The question was at which strain along [100] under uniaxial stress the uniaxial stress of W2MoSi6 (C222) reached 3.0 GPa, within 0.6 GPa. It was answered with PBEsol calculations in GPAW. Runs were available for -1.5, -0.75, +0.75 and +1.5 %, and only for these.

At +1.5 %, the starting point, the result was 5.7 GPa.

It is known that more stretching needs more tensile stress. With the value too high, -0.75 % was chosen next and gave -3.1 GPa.

Taking a straight line through the previous two runs, the target lay at about +0.81 %. +0.75 % was the nearest setting available and gave 2.9 GPa.

With this the target of 3.0 GPa was met within the tolerance, and the search stopped.